### Search among crystals that contain bromine for a target band gap

Runs with PBE in CP2K are used to find a crystal with a band gap of 2.9 eV, within 0.1 eV. There are 10 crystals that contain bromine to choose from, and they are calculated one at a time.

Previous calculations provide the formation energy of all candidates. The table below lists them.

| candidate | formation energy (eV/atom) |
|---|---|
| LaGaBi2Br3 (P4/mmm) | −0.65 |
| RbAuBr3 (C2/m) | −0.99 |
| Rb2Sn2H5Br (P4/mmm) | −0.13 |
| KSe3Br (R3m) | −0.40 |
| Li4AgBr5 (R-3m) | −1.40 |
| V2PtP2Br2 (C2/m) | −0.63 |
| Zn2BrN (P3m1) | −0.21 |
| Hf2AsBrO2 (P2_1) | −2.17 |
| Rb2PtBr3Cl3 (R3m) | −1.24 |
| Li5BrCl4 (R-3m) | −1.83 |

For crystals that contain bromine, earlier results link formation energy and band gap. A higher value of one mostly comes with a lower value of the other. The choice of candidates follows this. The first candidate is Li5BrCl4. Its band gap comes out as 5.0 eV. The target is lower than this. A higher formation energy is needed. RbAuBr3, with −0.99 eV/atom, yields 0.7 eV. A linear estimate from the last two results gives a formation energy of about −1.42 eV/atom. The closest remaining candidate is Li4AgBr5, with −1.40 eV/atom. Its result is 2.9 eV. The target of 2.9 eV is reached within the tolerance. This crystal is the answer, found after three runs.